Using rVV10 in the unnamed code, the pressure was adjusted from run to run to bring the volume per atom of FeC5O5 (C2/c) to 14.6 Å³, within 0.1 Å³. The available settings are limited to 0, 0.5, 1 and 1.5 GPa.

The search begins at 0 GPa, which yields 15.2 Å³.

It is known that pressure lowers the volume per atom. As the value at this point was too high, 0.5 GPa was chosen next and returned 14.6 Å³.

That lies close enough to 14.6 Å³, and the search stops after two runs.